Which of 10 crystals of space group Cm has a band gap of 1.007 eV, within 0.100 eV? The band gap is calculated with LDA in Quantum ESPRESSO 7.5, one candidate at a time. The geometry of each crystal was taken from a previous relaxation with PBEsol. Below, each candidate is listed with its mean atomic mass, which is known beforehand.

| candidate | mean atomic mass (u) |
|---|---|
| HfIn2SiO7 | 50 |
| ScInO3 | 42 |
| Cs4P3Cl3 | 73 |
| ZnPbS2 | 84 |
| MgZn3O4 | 36 |
| Cd4HgSe5 | 105 |
| ScNbGe2Te8 | 109 |
| TaWCN | 98 |
| ScGaInN3 | 45 |
| AlIn5N6 | 57 |

Earlier results for crystals of space group Cm show that those with a higher mean atomic mass mostly have a smaller band gap. This guides the choice.

The first candidate is HfIn2SiO7, with a band gap of 2.668 eV. Since the value is too high, we choose TaWCN, whose mean atomic mass is higher, at 98 u. Its result is 0.000 eV. A straight line through the last two results puts the target at a mean atomic mass of about 80 u. Among the remaining candidates, ZnPbS2 comes nearest, with 84 u, and gives 0.950 eV. The search is therefore complete after three runs, and this crystal is the answer.